**The strain along [0001] under uniaxial stress at which SiGe3 (P-6m2) reaches a desired transverse strain**

This search asks which strain along [0001] under uniaxial stress gives SiGe3 (P-6m2) a transverse strain of −0.376 %, to within 0.040 %. Each step is a PET-OMAD-S calculation in UPET. Only the settings -2, -1, +1 and +2 % are available for calculation.

We start at −1 % and obtain 0.191 %. So far the result is too high, and physics points the way: a crystal that is stretched in one direction usually shrinks across it. The search therefore tries +2 % and obtains −0.376 %. That meets the target of −0.376 % within the tolerance, so no further runs are needed.